Search of crystals that contain lithium by shear modulus

Goal: a shear modulus of 22.9 GPa, within 2.0 GPa. Candidates: 13 crystals that contain lithium. Method: MACE-MPA-0 in MACE, one candidate per run. The table below gives the volume per atom for each candidate. The values come from earlier calculations.

```
candidate            volume per atom (Å³)
LiAg3Cl4 (C2/m)                      21.1
Li2AgP (P6_3/mmc)                    15.8
LiSbSe2 (Pmmn)                       23.8
Li6CdO4 (P4_2/nmc)                   10.2
LiGaO2 (P4_12_12)                    11.7
Li2TiWO6 (R3)                        10.5
LiMgH2 (P4/mmm)                      11.7
LiAg7O4 (R-3m)                       18.0
Li4Zn2SiGeO8 (Pm)                    11.0
NaLi3TiSe4 (P-43m)                   26.5
NaLi2TlTe3 (P4/mmm)                  33.5
Sr2LiReO6 (Fm-3m)                    12.5
LiAgBrCl (P4/mmm)                    22.2
```

We choose by volume per atom. For crystals that contain lithium, a larger volume per atom has mostly gone with a lower shear modulus.

The calculation for LiAg7O4 comes first. It gives a shear modulus of 4.6 GPa.

This is too low, so we need a smaller volume per atom. Li4Zn2SiGeO8 has 11.0 Å³. Its result is 45.3 GPa.

The last two results give a straight line. The target lies at a volume per atom of about 14.9 Å³. Of the candidates left, Li2AgP is closest (15.8 Å³). It gives 24.3 GPa.

The result meets 22.9 GPa. This is the crystal we sought, found after three runs.